This search looks among 11 crystals of two elements for a transverse speed of sound of 2.4 km/s, within 0.1 km/s, calculating one candidate at a time with SevenNet-0 in SevenNet. Known values of mean atomic mass for all candidates are as follows.

```
candidate	structure	mean atomic mass (u)
GeSn	zinc blende	96
Li3P	Fm-3m	13
NiBi2	C2/m	159
ScAl2	cubic Laves	33
Al4Co	R-3m	33
NaN3	R-3m	16
InP	zinc blende	73
Nb3Co	Pm-3n	84
TaMo	CsCl type	138
VAg3	Cu3Au type	94
LiGd	CsCl type	82
```

Earlier results for crystals of two elements show that those with a higher mean atomic mass mostly have a lower transverse speed of sound, and this guides the choice.

1. NaN3 is the first candidate. Its transverse speed of sound is 2.6 km/s.
2. Since the result is too high, Al4Co is chosen for its higher mean atomic mass (33 u). It gives 2.4 km/s.

Here the result falls within the tolerance, identifying this crystal as the one looked for.